Among 11 crystals with the antifluorite structure, we want the one that reaches a density of 3.095 g/cm³, within 0.100 g/cm³. We compute the density with TPSS in VASP, one crystal after another. Here is the mean atomic mass for all the candidates, known before we begin:

```
candidate	mean atomic mass (u)
Li2Te	47
Ti2Ni	51
Mg2Sn	56
Mg2Pb	85
V2Co	54
Be2Sn	46
Mg2Ge	40
Mg2Si	26
Al2Pd	53
Ca2Sn	66
Al2Pt	83
```

Earlier results for crystals with the antifluorite structure show that those with a higher mean atomic mass mostly have a higher density. We use that to pick which candidate to try. The first candidate is Ti2Ni, which gives 5.283 g/cm³. That lands too high. We choose Mg2Si, which has a lower mean atomic mass of 26 u, and get 1.984 g/cm³. The linear estimate from our last two results points to a mean atomic mass of about 34 u. We take Mg2Ge, nearest at 40 u, and get 3.096 g/cm³. That is the one we want, so we stop the search after three runs.